I look among 11 crystals that contain gallium for one with a band gap of 1.14 eV, within 0.09 eV. Each candidate is calculated separately with LDA in GPAW. Before these calculations, I relaxed the crystal structures with a different method, PBEsol.

The mean atomic mass of each candidate is already known and listed below.

| candidate | structure | mean atomic mass (u) |
|---|---|---|
| Y2AlGa2N5 | Cm | 41 |
| Ga4Sb2AsP | I-42m | 79 |
| VGaP | P-62m | 51 |
| GaInAs2 | F-43m | 84 |
| Mn2GaB2 | Cmmm | 40 |
| Ga3SbN4 | P3m1 | 48 |
| Y3Sc2GaN6 | Cm | 43 |
| AlGa2As3 | Imm2 | 65 |
| Al4GaInN6 | Cm | 31 |
| YAl3Ga2N6 | P3m1 | 33 |
| GaIn2BAs4 | Pm | 76 |

Earlier results for crystals that contain gallium show that those with a higher mean atomic mass mostly have a smaller band gap. I use this to choose the next candidate. I begin the search with Ga3SbN4 and obtain 0.00 eV. I need a higher value, so I go to a crystal with a lower mean atomic mass. For Al4GaInN6, with 31 u, I get 2.50 eV. By a straight line through the two latest results, the target should lie at a mean atomic mass near 40 u. The remaining crystal closest to this is Mn2GaB2 (40 u). Its result is 0.00 eV. The last two results, joined by a straight line, point to a mean atomic mass of about 36 u. I pick YAl3Ga2N6, the nearest remaining candidate with 33 u, which gives 2.19 eV. After four runs, I have not found the crystal I am looking for. The results so far and the rule that guided the search put its mean atomic mass between 33 u and 40 u, but none of the candidates I have not yet tried falls in that range. The closest result was for YAl3Ga2N6, at 2.19 eV.